This search looked for a crystal among 12 crystals of three elements with a volume per atom of 19.64 Å³, within 0.80 Å³. The volume per atom was computed one candidate at a time, with PET-OMat-S in UPET.

The mean atomic mass of each candidate was already known and is listed in the following table.

```
candidate          mean atomic mass (u)
TaVSi2 (Pmmm)                      72.0
MgFeO2 (R-3m)                      28.0
KZnSb (P6_3mc)                     75.4
Zn4PbS5 (I4/mmm)                   62.9
Ti6SeS5 (P-6m2)                    43.9
Co2NiAg (Pmm2)                     71.1
Cd2SeS (P6_3mc)                    84.0
ScB3N4 (P-43m)                     16.7
VCoB2 (I-4m2)                      32.9
La2In8Ir (P4/mmm)                 126.2
W2MoSi6 (Immm)                     70.2
Na3PSe4 (I-43m)                    52.0
```

Among crystals of three elements, a higher mean atomic mass had mostly come with a larger volume per atom in earlier results, so this trend was followed when picking candidates.

The first calculation was for Ti6SeS5, and the result was 15.17 Å³. Because the result was too low, the search turned to a higher mean atomic mass. Zn4PbS5, with a mean atomic mass of 62.9 u, gave 19.15 Å³. The result was within the tolerance, so this crystal was the one looked for.